The pressure is varied until the mean nearest-neighbour distance of GaAlN2 (Pmn2_1) comes to 1.9045 Å, within 0.0010 Å. The runs use PBE in GPAW 26.7.0. A run can be set up at 0, 2, 4 and 6 GPa, but not at any other setting.

The search starts at 0 GPa. The result is 1.9232 Å. The current result is too high, and pressure usually brings the atoms closer together. The search therefore continues with 2 GPa, which gives 1.9165 Å. A linear estimate from the last two runs points to about 5.6 GPa. The closest setting on offer is 6 GPa. It gives 1.9040 Å. This is within the tolerance, and the search ends after three runs.